Among 11 crystals that contain gallium, which one reaches an effective electron mass of 0.22 mₑ, within 0.01 mₑ? Calculations with r2SCAN in VASP go through them one at a time.

Earlier calculations already give the band gap of each candidate:

| candidate | band gap (eV) |
|---|---|
| AlGaIn3As3P2 (Cm) | 0.9 |
| AlGa2In3As2P4 (Cm) | 1.1 |
| Sr2GaSbO6 (Fm-3m) | 1.8 |
| AlGaAg2S4 (I-4) | 2.0 |
| Ga2Se2S (Cm) | 1.0 |
| AlGa4Sb2As3 (Cm) | 0.7 |
| ScAlGaIn3N6 (Cm) | 1.4 |
| LiGaSiO4 (C2/m) | 4.4 |
| YGa3InN5 (Imm2) | 1.2 |
| NbGaPt (half-Heusler) | 0.7 |
| Ga2CuAuS4 (I-4) | 0.8 |

Previous results for crystals that contain gallium point to a simple pattern. Where the band gap is larger, the effective electron mass is mostly larger as well, and the search follows that.

First up is Ga2CuAuS4, which gives 0.13 mₑ.

That is too low, so a crystal with a larger band gap is next: Sr2GaSbO6, whose band gap is 1.8 eV. It gives 0.22 mₑ.

This crystal meets the target, so the search is done.